The search covers 12 crystals that contain calcium and looks for a band gap of 5.51 eV, allowing 0.30 eV. Candidates are calculated singly with PBE0@PBE, using GPAW. The geometries entering the workflow had already been relaxed using PBEsol, not the method of the property calculations.

The following table lists the known mean atomic mass of each candidate.

```
candidate   structure  mean atomic mass (u)
Sr2CaTeO6        C2/m                 43.89
CaMoS4         I4_1/a                 44.04
Sr3CaF8         Pm-3m                 37.91
Ba2CaTeO6       Fm-3m                 53.83
KCaZrNbO6       F-43m                 35.93
CaLiAs          P-6m2                 40.65
Ca2PbF6         P-3m1                 44.59
CaCd2As2        P-3m1                 82.95
K2CaC2O6         R-3m                 21.66
K2Ca2BrCl5       Cmmm                 41.55
Ca2ZrSnO6       Fm-3m                 38.61
CaZnF4           Cmmm                 30.24
```

Earlier results for crystals that contain calcium indicate that a higher mean atomic mass mostly goes with a smaller band gap, and the workflow uses this to choose among the candidates. The search starts with Ca2PbF6, and the calculation gives 6.80 eV. With the last result too high, Ba2CaTeO6 is chosen next for its higher mean atomic mass of 53.83 u. Its calculation gives 5.84 eV. Since the result lies above the target, a crystal with a higher mean atomic mass is taken next: CaCd2As2, at 82.95 u, which gives 1.64 eV. The search ends here without a match. Taken together, the results so far and the rule that guided the search place the wanted crystal at a mean atomic mass between 53.83 u and 82.95 u, yet none of the untried candidates falls in that range. The closest result came from Ba2CaTeO6, at 5.84 eV.